This search looks among 13 crystals that contain nitrogen for a refractive index at 589 nm with excitons of 1.69, within 0.02, calculating one candidate at a time with HSE06+BSE in VASP. Before these calculations, all structures were relaxed with HSE06+D3.

For every candidate, the mean atomic mass is known in advance:

| candidate | structure | mean atomic mass (u) |
|---|---|---|
| CuCN | P6mm | 29.85 |
| PNF2 | Cmc2_1 | 20.74 |
| H4SeCN2 | P2_1/c | 15.38 |
| H4CSN2 | Pnma | 9.51 |
| H4CSN2 | P2_1/c | 9.51 |
| AgC2N3 | Cmcm | 28.99 |
| CuC2N3 | Cmcm | 21.60 |
| H4CN2O | Pnma | 7.51 |
| AsPN2F4 | Cm | 26.24 |
| AgCN | P6mm | 44.63 |
| H4CSN2 | Pmc2_1 | 9.51 |
| H4SeCN2 | Pnma | 15.38 |
| H4SeCN2 | Pmc2_1 | 15.38 |

In earlier results for crystals that contain nitrogen, crystals with a higher mean atomic mass mostly show a higher refractive index at 589 nm with excitons, and the candidates are chosen accordingly. First, H4SeCN2 (Pmc2_1) is calculated, giving 2.02. Too high. Next comes H4CSN2 (Pnma), whose mean atomic mass is lower at 9.51 u, and it gives 1.99. Since the result is too high, H4CN2O is chosen for its lower mean atomic mass (7.51 u). It gives 1.69. This is within the tolerance of the target, so this crystal is the one sought.